I want to find the thickness of a hydrogen-capped film with (10-10) faces at which SiGe (wurtzite) has a band gap of 1.00 eV, within 0.02 eV. For this, I run optB88-vdW calculations in CP2K. I took the crystal structures from a previous relaxation with PBEsol. The set of settings I can compute is fixed to 6.8, 10.2, 13.6 and 16.9 Å, and no other setting can be checked.

The first run, at 6.8 Å, gives 1.22 eV. I began at the extreme setting of the range. That result was above the target, which leaves only the settings on one side. With 10.2 Å I get 1.00 eV. That meets the target of 1.00 eV within the tolerance, and the search ends after two runs.